Among 9 crystals of the Cu3Au type that contain palladium, the aim was a shear modulus of 66.03 GPa to within 1.00 GPa. Each candidate was calculated in turn with PET-OMat-S in UPET. Earlier calculations had given the formation energy for every candidate, as listed below.

```json
[
  {"candidate": "PdPt3", "formation energy (eV/atom)": -0.04},
  {"candidate": "Au3Pd", "formation energy (eV/atom)": -0.10},
  {"candidate": "Cu3Pd", "formation energy (eV/atom)": -0.11},
  {"candidate": "ScPd3", "formation energy (eV/atom)": -0.85},
  {"candidate": "LaPd3", "formation energy (eV/atom)": -0.81},
  {"candidate": "YPd3", "formation energy (eV/atom)": -0.87},
  {"candidate": "Pd3Ru", "formation energy (eV/atom)": 0.20},
  {"candidate": "Pd3Ir", "formation energy (eV/atom)": 0.13},
  {"candidate": "PdIr3", "formation energy (eV/atom)": 0.17}
]
```

In earlier results for crystals of the Cu3Au type that contain palladium, the shear modulus was mostly higher when the formation energy was higher. The candidates were chosen with this in mind.

The search began with Au3Pd, at 22.96 GPa.

The value fell short of the target, so we moved to a higher formation energy and took Pd3Ru (0.20 eV/atom), which gave 75.86 GPa.

Following a straight line through the last two points to a formation energy of about 0.14 eV/atom, we chose Pd3Ir (0.13 eV/atom). The result was 72.45 GPa.

A linear estimate from the last two results gave a formation energy of about 0.00 eV/atom. The closest remaining candidate was PdPt3 (−0.04 eV/atom), which gave 41.69 GPa.

The search ended without a match. Going by the results so far and the rule that guided the search, the wanted crystal should have had a formation energy between −0.04 eV/atom and 0.13 eV/atom, but none of the untried candidates fell in that range. The closest result was that of Pd3Ir, at 72.45 GPa.